## AlAgO2 (R-3m): finding the share of Al replaced by Ga that gives the wanted band gap

We want the band gap of AlAgO2 (R-3m) to be 1.88 eV, give or take 0.04 eV. The setting we change is the share of Al replaced by Ga. Each run is an r2SCAN calculation in the unnamed plane-wave code. The calculations can be done at 0, 33.3, 66.7 and 100 %. No other settings are available.

The first try is at 66.7 %, and it gives 1.39 eV. Too low. We do not yet know which way the setting should move. A second run at 33.3 % gives 1.65 eV. Using a straight line through the last two runs, we expect the target near 4 %. The closest setting is 0 %, and it gives 1.86 eV. That is within the tolerance, so the search stops here.